The aim here is to find the share of P replaced by Sb at which the mean nearest-neighbour distance of GaBP2 (P-4m2) reaches 2.16 Å within 0.01 Å, using PET-OMat-S calculations in UPET 0.3.1. Runs are available at 0, 25, 50, 75 and 100 % and at no other settings, which means the setting in question can only be one of these.

The initial run is made at 75 % and gives 2.25 Å. Being too high, this value calls for a second run to settle the direction, made at 25 % and giving 2.15 Å. Since the value is within the tolerance, the search ends at this run, having used two runs in total. An interpolation between the runs places the exact value of 2.16 Å at roughly 30.0 %.